## Selecting a crystal by surface energy from films with (110) faces

A surface energy of 0.47 J/m², within 0.10 J/m², is the target for a search among 11 films with (110) faces. The calculations use PET-OMat-S+D3(BJ) in UPET, one candidate after another.

From earlier calculations, the candidates have the following values of mean nearest-neighbour distance:

| candidate | crystal structure | film | mean nearest-neighbour distance (Å) |
|---|---|---|---|
| LuN(110) | rock salt | 10.1 Å | 2.2189 |
| InSb(110) | zinc blende | 4.7 Å | 2.8233 |
| ZnSiAs2(110) | I-42d | 7.9 Å | 2.3645 |
| CsTlICl(110) | P4mm | 3.4 Å | 3.1647 |
| TiO2(110) | C2/m | 10.7 Å | 1.8324 |
| Hf2InPt2Sb(110) | I-42d | 4.5 Å | 2.6517 |
| HgTe(110) | zinc blende | 9.4 Å | 2.7786 |
| MgSnAs2(110) | I-42d | 8.7 Å | 2.5925 |
| Sc2Si2O7(110) | C2/m | 15.2 Å | 1.7152 |
| Sc4InN5(110) | I4/mmm | 4.6 Å | 2.1562 |
| CaB6(110) | Pm-3m | 11.7 Å | 1.8440 |

The search is guided by a trend seen in earlier results for films with (110) faces: where the mean nearest-neighbour distance is larger, the surface energy is mostly lower.

For the first candidate, TiO2(110), the surface energy comes out as 0.87 J/m². Too high, so the search moves to a larger mean nearest-neighbour distance. The choice is Sc4InN5(110), with 2.1562 Å, which gives 1.47 J/m². The result for Sc4InN5(110) moved away from the target, against the rule of thumb, so the mean nearest-neighbour distance is not all that counts. To lower the result, a crystal with a larger mean nearest-neighbour distance is taken: Hf2InPt2Sb(110) (2.6517 Å). Its result is 1.86 J/m². Against the rule of thumb, Hf2InPt2Sb(110) moved the result away from the target. The mean nearest-neighbour distance alone does not decide the outcome. To lower the result, a crystal with a larger mean nearest-neighbour distance is taken: CsTlICl(110) (3.1647 Å). Its result is 0.16 J/m². The value is too low. With a smaller mean nearest-neighbour distance of 2.8233 Å, InSb(110) is next and gives 0.47 J/m². Its result meets the target of 0.47 J/m² within the tolerance, and the search among the crystals ends.